The question is which pressure brings the mean nearest-neighbour distance of TaMoTe2S2 (P3m1) to 2.536 Å, within 0.001 Å. Runs with PBE+D3(BJ) in VASP are used to find it. Each calculation must use one of the settings 0, 1, 2 and 3 GPa. Settings outside this list are not available.

The first run, at 3 GPa, gives 2.532 Å. The value obtained so far was too low. It is known that pressure usually brings the atoms closer together. The next run therefore used 1 GPa, on the side this points to. It gave 2.541 Å. Drawing a straight line through the last two points places the target near 2.1 GPa. At 2 GPa, the nearest setting, the result is 2.536 Å. This result lies within the tolerance, so the search ends here.